This search looks among 10 crystals of space group I-4m2 for a band gap of 3.84 eV, within 0.10 eV, calculating one candidate at a time with r2SCAN in VASP. Relaxation of the structures had been done with PBE in advance.

For every candidate, the mean atomic mass is known in advance:

| candidate | mean atomic mass (u) |
|---|---|
| AlIn2SbAs2 | 88.0 |
| ScTaO4 | 48.3 |
| BaMnCoAs2 | 80.2 |
| Zr2TiSnO8 | 39.8 |
| LaTaO4 | 64.0 |
| YTaO4 | 55.6 |
| Zn5TeSe2S2 | 67.7 |
| TaSi2BiO8 | 47.8 |
| ZnHg4Te5 | 150.6 |
| AlNiAu | 94.2 |

For crystals of space group I-4m2, earlier results indicate that the band gap is mostly smaller where the mean atomic mass is higher, which informs the choice of candidate.

The search begins with ZnHg4Te5, which gives 0.00 eV.

Since the result is too low, Zn5TeSe2S2 is chosen for its lower mean atomic mass (67.7 u). It gives 1.53 eV.

Too low. Next comes Zr2TiSnO8, whose mean atomic mass is lower at 39.8 u, and it gives 3.86 eV.

This matches the target of 3.84 eV within the tolerance, and after three runs the crystal sought has been found.